# A search through crystals that contain mercury for a specific transverse speed of sound

We have 10 crystals that contain mercury and want the one whose transverse speed of sound is 1.276 km/s, give or take 0.040 km/s. Each candidate is calculated separately with PET-OMAD-S in UPET 0.3.1.

Previous calculations have already provided the volume per atom of all candidates, as shown here:

| candidate | structure | volume per atom (Å³) |
|---|---|---|
| Mg2HgS3 | P3m1 | 23.4 |
| Li2HgSnSe3S | Cm | 24.8 |
| Sr3Ca3Au2Hg2 | Amm2 | 30.3 |
| MgZn3HgS5 | R3m | 21.0 |
| HgPb3F8 | Pm-3m | 16.3 |
| ZnHg3Te2Se2 | Cm | 29.9 |
| Cd2HgSe3 | P3m1 | 28.4 |
| Hg5Te4S | Imm2 | 32.5 |
| Mg2HgC3N6 | C2/m | 11.7 |
| Cd2Hg2Te2SeS | Pmm2 | 30.4 |

Among crystals that contain mercury, a larger volume per atom has mostly gone together with a lower transverse speed of sound in earlier results, and we can use that to pick candidates.

The first candidate is MgZn3HgS5, and its transverse speed of sound comes out at 2.302 km/s. We are above the target, so I chose Cd2Hg2Te2SeS, which has a larger volume per atom (30.4 Å³). The calculation gives 1.359 km/s. The result is above the target, so I moved to a crystal with a larger volume per atom, namely Hg5Te4S (32.5 Å³). That gives 1.263 km/s. So this crystal is the one, found after three runs.